### Finding the right pressure for the minimum direct gap of H4C8N (P-1)

The aim was a minimum direct gap of 1.196 eV for H4C8N (P-1), within 0.010 eV, by adjusting the pressure. All runs were rVV10 calculations in the unnamed plane-wave code. The set-up only allows runs at 0, 1, 2 and 3 GPa, so I can't check any intermediate values.

At 0 GPa, the starting point, the result was 1.439 eV. The first run used a setting at one end of the range, and its result was too high. That leaves only the settings on one side, so I tried 2 GPa next, which gave 1.259 eV.

Going by a straight line through the two most recent runs, the target should lie near 2.7 GPa. I used the nearest available setting, 3 GPa, which gave 1.191 eV. That falls within the tolerance, so no further runs were needed.